At which biaxial strain in the (001) plane does the volume per atom of ZrHfPb2O6 (P4mm) reach 14.732 Å³, within 0.010 Å³? I answered this with PBE calculations in VASP. The only settings available for runs are -0.5, 0, +0.5 and +1 %.

At +0.5 % the result is 14.805 Å³.

The result so far is too high. Since stretching a crystal usually gives it more volume, I moved to −0.5 %, which gives 14.672 Å³.

From a linear estimate over the last two runs, the target should be near −0.05 %. The nearest setting I can use is 0 %: 14.733 Å³.

That is within the tolerance, so the search ends here.

Here are all the runs described above, in the order I made them.

```
strain (%)  volume per atom (Å³)
0.5                       14.805
−0.5                      14.672
0                         14.733
```